### The Fermi velocity of TiMo (Cmmm) as a function of strain along [001] under uniaxial stress, and where it meets the target

The aim here is a Fermi velocity of 4.25 ×10⁵ m/s for TiMo (Cmmm), accurate to 0.02 ×10⁵ m/s, and the setting to vary is the strain along [001] under uniaxial stress. All runs use PBEsol in FLEUR. For the structures themselves we relied on a previous relaxation with r2SCAN. The calculations are limited to a fixed set of settings, namely -1.5, 0, +1.5 and +3 %, and no values in between are available.

The first calculation is done at 0 %. It gives 4.42 ×10⁵ m/s. That is too high, and from one run we cannot tell which way to go. So we try +3 % as well, which gives 4.10 ×10⁵ m/s. A straight line through the last two runs reaches the target at about +1.6 %. The nearest available setting is +1.5 %, and it gives 4.26 ×10⁵ m/s. This result is within the tolerance, so the search is finished.

The following table gathers the runs from the preceding steps, kept in their original order.

\begin{tabular}{lr}
\hline
strain (\%) & mean Fermi velocity (×10⁵ m/s) \\
\hline
0 & 4.42 \\
3 & 4.10 \\
1.5 & 4.26 \\
\hline
\end{tabular}